Screening crystals that contain indium for a given value of band gap

One candidate at a time, PBEsol calculations in VASP 6.6.1 give the band gap of 11 crystals that contain indium, with the aim of reaching 2.238 eV within 0.060 eV.

Values of the mean nearest-neighbour distance for all candidates come from earlier calculations and are shown here.

| candidate | structure | mean nearest-neighbour distance (Å) |
|---|---|---|
| InN | zinc blende | 2.160 |
| ScAl3GaInN6 | Cm | 1.930 |
| GaIn4As2P3 | Cm | 2.527 |
| AlGaIn4Bi4P2 | C222 | 2.670 |
| ZnIn2SnP4 | Pmm2 | 2.449 |
| Ga3InSbAs3 | Amm2 | 2.492 |
| InSiCN | P3m1 | 1.897 |
| In2Sb2Te3S3 | Cm | 2.677 |
| AlGaIn2S6 | P1 | 2.278 |
| GaInHgS4 | I-4 | 2.349 |
| AlIn2B2Sb5 | C222_1 | 2.457 |

Since earlier results for crystals that contain indium show that those with a larger mean nearest-neighbour distance mostly have a smaller band gap, the mean nearest-neighbour distance of each candidate offered a guide to where its band gap would lie. The first result is that of AlGaIn2S6: 1.446 eV. The result is too low. Turning to a smaller mean nearest-neighbour distance, the next candidate is ScAl3GaInN6 (1.930 Å), which gives 2.223 eV. This crystal is the one that was looked for, and the search ends after two runs.